**Search among crystals of space group I-43m for a target maximum atomic spin moment**

I looked for a crystal among 10 crystals of space group I-43m with a maximum atomic spin moment of 1.83 μB, within 0.20 μB, calculating the maximum atomic spin moment for one candidate at a time with PBE+U in VASP 6.6.1. The table below gives the volume per atom of every candidate, taken from earlier calculations.

\begin{tabular}{lr}
\hline
candidate & volume per atom (Å³) \\
\hline
Sr4V6O13 & 19.0 \\
Li16EuAl12 & 18.2 \\
Mn3P4O6F6 & 15.2 \\
Li12EuMg16 & 21.9 \\
Mn3Sb4O6F6 & 16.4 \\
GdMg16Ga12 & 20.1 \\
Cr6Cd4O13 & 16.4 \\
Ga4Ni3O6F6 & 14.4 \\
Mn3Bi4O6F6 & 17.0 \\
Mn3As4O6F6 & 15.7 \\
\hline
\end{tabular}

Earlier results for crystals of space group I-43m show that those with a larger volume per atom mostly have a larger maximum atomic spin moment. I used this to guide the choice of the next candidate. For the first candidate, Mn3P4O6F6, the calculation gives 4.66 μB. To bring the result down, I turned to Ga4Ni3O6F6, which has a smaller volume per atom of 14.4 Å³. Its result is 1.83 μB. That is within the tolerance of the target, and I stopped the search at this crystal.